For 11 crystals that contain oxygen, the transverse speed of sound is computed one by one with LDA using CP2K, until a value of 2.4 km/s within 0.1 km/s is found.

The following table gives the mean atomic mass, already known, for every candidate.

<table>
<tr><th>candidate</th><th>structure</th><th>mean atomic mass (u)</th></tr>
<tr><td>ZrGeO4</td><td>I-4m2</td><td>38</td></tr>
<tr><td>RbBiO3</td><td>cubic perovskite</td><td>68</td></tr>
<tr><td>KBiO3</td><td>cubic perovskite</td><td>59</td></tr>
<tr><td>ScAlSb2O6</td><td>R3m</td><td>41</td></tr>
<tr><td>RbAsO3</td><td>cubic perovskite</td><td>42</td></tr>
<tr><td>TlBiO3</td><td>cubic perovskite</td><td>92</td></tr>
<tr><td>CsBiO3</td><td>cubic perovskite</td><td>78</td></tr>
<tr><td>MoGeO4</td><td>Cmmm</td><td>39</td></tr>
<tr><td>MgSnO3</td><td>R-3</td><td>38</td></tr>
<tr><td>AlInCdO4</td><td>R3m</td><td>45</td></tr>
<tr><td>Ca4P2O</td><td>I4/mmm</td><td>34</td></tr>
</table>

The choice is guided by earlier results for crystals that contain oxygen, in which the transverse speed of sound is mostly lower where the mean atomic mass is higher.

Starting with MgSnO3, the result is 3.9 km/s. Too high a value calls for a higher mean atomic mass, and CsBiO3, with 78 u, is calculated next, yielding 2.9 km/s. As the value lies above the target, TlBiO3 is selected, having a higher mean atomic mass of 92 u. It gives 2.4 km/s. The search is ended here, since this crystal is the one sought. It was found after three runs.